## The density of Pt2Bi (P4/nmm) as a function of biaxial strain in the (100) plane

For Pt2Bi (P4/nmm), we need the biaxial strain in the (100) plane at which its density comes to 16.355 g/cm³ within 0.006 g/cm³. We find it with PBE runs in CP2K. Runs can only be done at -1, -0.5, 0, +0.5 and +1 %.

Starting at 0 %, the calculation yields 16.328 g/cm³. So far the result is too low. Given that stretching a crystal usually lowers its density, -1 % is the natural next step, and it gives 16.390 g/cm³.

Drawing a straight line through the last two points puts the target near -0.44 %. We run the closest available setting, -0.5 %, and get 16.358 g/cm³. This lies within the tolerance of the target, so the search ends after three runs.